Which of 10 crystals that contain indium has a band gap of 1.42 eV, within 0.03 eV? Candidates are calculated one at a time with G0W0@r2SCAN in VASP. For the structures, a prior HSE06+D3 relaxation was used.

Candidates and their known mean atomic mass:

```
candidate    structure  mean atomic mass (u)
In8Se7S            R3m                  94.0
In8SeS7            R3m                  76.4
Ga7InTe3Se5       P3m1                  86.3
InSe              R-3m                  96.9
InSe               R3m                  96.9
In2TeSe          P-6m2                 109.1
In2TeSe          P-3m1                 109.1
InS               R-3m                  73.4
InSe          P6_3/mmc                  96.9
AlIn2Se3            P1                  82.3
```

Earlier results for crystals that contain indium show that those with a higher mean atomic mass mostly have a smaller band gap. This guides the choice among the candidates.

Starting with In2TeSe (P-6m2), the result is 0.91 eV. Too low. Next is In8Se7S, which has a lower mean atomic mass (94.0 u), giving 1.41 eV. This is the crystal we were looking for, so the search stops here.